The aim here is to identify, among 10 crystals of three elements, a crystal whose minimum direct gap equals 3.371 eV within 0.100 eV. Candidates are calculated one after another with PBE in SIESTA. The geometries were not optimised in this step, having previously been relaxed with PBEsol. The table below gives the mean atomic mass of every candidate, which is known in advance.

| candidate | structure | mean atomic mass (u) |
|---|---|---|
| Ta3NbO10 | Amm2 | 57 |
| NaAlTe2 | I4/mcm | 76 |
| NaGaS2 | I-42d | 39 |
| FeAsS | P2_1/c | 54 |
| NbBiO4 | Cmmm | 61 |
| Al3InN4 | I4/mmm | 31 |
| AlGa2As3 | I-4m2 | 65 |
| Al5Ga3N8 | Cm | 29 |
| BiFeO3 | R3c | 63 |
| Zr4HfO10 | I4/mmm | 47 |

Among crystals of three elements, a higher mean atomic mass has in earlier results mostly gone together with a smaller minimum direct gap. The search draws on this tendency.

The first calculation, for NaGaS2, gives a minimum direct gap of 2.847 eV. Since the value falls short of the target, the next candidate should have a lower mean atomic mass. The choice falls on Al3InN4 (31 u), which gives 3.245 eV. Being too low, this value points to a crystal with a lower mean atomic mass. Al5Ga3N8, with 29 u, is calculated next and gives 3.383 eV. With this value, the crystal meets the target of 3.371 eV and the search is complete after three runs.